Calculations with SevenNet-l3i5 in SevenNet are used to locate the biaxial strain in the (100) plane at which the volume per atom of ZrHfN (Cmmm) equals 15.9 Å³ to within 0.1 Å³. Runs are available only at -3.6, -2.4, -1.2 and 0 %.

At -3.6 %, the starting point, the result is 15.3 Å³. The current value is too low, and stretching a crystal usually gives it more volume. This points to -1.2 % as the next setting. It gives 15.7 Å³.

A straight line through the last two runs reaches the target at about 0.0 %. The nearest available setting, 0 %, gives 16.0 Å³. The result matches the target of 15.9 Å³ within the tolerance, so the search stops after three runs.